Tuning the minimum direct gap of TiSiO4 (C2) by biaxial strain in the (010) plane

For TiSiO4 (C2), we seek the biaxial strain in the (010) plane at which the minimum direct gap equals 3.42 eV within 0.01 eV, using WC calculations in SIESTA 5.4.2. All geometries had been relaxed with PBEsol prior to the calculations reported here. For reference, the available settings are -1, 0, +1 and +2 %, and no others.

At 0 %, the first calculation yields 3.48 eV. This is too high. One run does not show which way to go, so a second run is made at +1 %. It gives 3.45 eV. A straight line through the last two runs reaches the target at about +2.0 %. The nearest available setting is +2 %, which gives 3.42 eV. The result meets the target within the tolerance, which ends the search after three runs.

Each run mentioned above is listed here, from first to last.

| strain (%) | minimum direct gap (eV) |
|---|---|
| 0 | 3.48 |
| 1 | 3.45 |
| 2 | 3.42 |